The question is which pressure gives Co3Pd2PtO6 (C2/m) a lattice parameter a of 11.81 Å, to within 0.01 Å, and it is answered by PET-OMAD-S calculations in UPET 0.3.1. Calculations are available only at 0, 2.5, 5 and 10 GPa, so the answer has to be chosen from among these settings.

A first calculation at 0 GPa yields 11.88 Å. As the value we have is too high, we use the fact that pressure usually shortens the lattice parameters to decide where to go next. This points to 2.5 GPa, for which the calculation gives 11.86 Å. A linear estimate based on the last two runs gives about 8.7 GPa. The nearest possible setting, 10 GPa, yields 11.81 Å. With this result inside the tolerance, the search is finished.